# Screening selenium vacancies by defect formation energy

Using rVV10 in the unnamed code, the defect formation energy was calculated for one candidate at a time, to find which of 11 selenium vacancies reaches 2.87 eV, within 0.09 eV.

The maximum shift of a host atom of each candidate is known from earlier calculations and listed below.

```
candidate,crystal structure,defect,max. shift of a host atom (Å)
Bi4Te3Se3,R3m,"Se vacancy (site 1 of 3), cell of 29 atoms",0.169
Sn2SeS,Pmn2_1,"Se vacancy, cell of 31 atoms",0.494
GeSb2Te2Se2,R3m,"Se vacancy (6-fold site), cell of 27 atoms",0.127
WSnTeSeS2,P3m1,"Se vacancy, cell of 23 atoms",0.425
WMoSe4,P-6m2,"Se vacancy (next to 3 W), cell of 23 atoms",0.104
GeSe,Pnma,"Se vacancy, +2% biaxial strain in the (100) plane, cell of 31 atoms",0.469
Mo2SeS3,Pm,"Se vacancy, cell of 35 atoms",0.119
ZrTaSn2Se8,P2/m,"Se vacancy (next to 2 Sn and 1 Ta), cell of 35 atoms",0.499
TaSn2Se4S2,P3m1,"Se vacancy (site 3 of 4), cell of 35 atoms",0.686
W3MoTeSe7,Cm,"Se vacancy (site 5 of 7), cell of 23 atoms",0.128
Sn2TeSeS2,P1,"Se vacancy (site 1 of 2), cell of 23 atoms",0.556
```

Earlier data on selenium vacancies point the way here. Those with a larger maximum shift of a host atom mostly show a lower defect formation energy.

1. First in line is the Se vacancy in ZrTaSn2Se8. Its defect formation energy is 0.70 eV.
2. The value falls short, which points to a crystal with a smaller maximum shift of a host atom. Next is the Se vacancy in Mo2SeS3 (0.119 Å), giving 2.37 eV.
3. Too low, so we looked for a smaller maximum shift of a host atom. The choice is the Se vacancy in WMoSe4, whose maximum shift of a host atom is 0.104 Å, and the result is 2.92 eV.

The search is finished: this is the crystal that was sought, found after three runs.